### The volume per atom of Co2Pt3Si10 (I4/mmm) as a function of pressure

Calculations with PBEsol in CP2K 2026.2 serve to find the pressure that brings the volume per atom of Co2Pt3Si10 (I4/mmm) to 14.083 Å³, to within 0.020 Å³. Calculations are available only at 0, 1.5, 3, 4.5 and 6 GPa, so the answer must be chosen from these settings.

The search begins at 4.5 GPa with a value of 14.182 Å³.

Because pressure lowers the volume per atom, a value that is too high calls for a move to 6 GPa. That setting gives 14.073 Å³.

With this result inside the tolerance, the search stops.

By interpolation, a value of precisely 14.083 Å³ is expected near 5.86 GPa.